We want to know the share of Zn replaced by Cd for which the lattice parameter a of MgZn5O6 (C2) comes to 11.1272 Å within 0.0040 Å. Calculations with PBE, carried out in CP2K, will tell us. Only 0, 20, 60, 80 and 100 % are available as settings for the runs, and any answer must be chosen from among them.

The first calculation, at 80 %, yields 11.1350 Å. The value lies above the target. Since one run does not show the direction, we try 20 % next, which gives 10.5531 Å. Since the results at 20 % and 80 % bracket the target, the next run is at 60 %, in between, and gives 11.1161 Å. No available setting meets the target of 11.1272 Å. It lies between the results for the neighbouring settings 60 % and 80 %, yet both miss it by more than the tolerance allows. Of these, 80 % comes closest with 11.1350 Å, while linear interpolation between them places the target at roughly 72 %.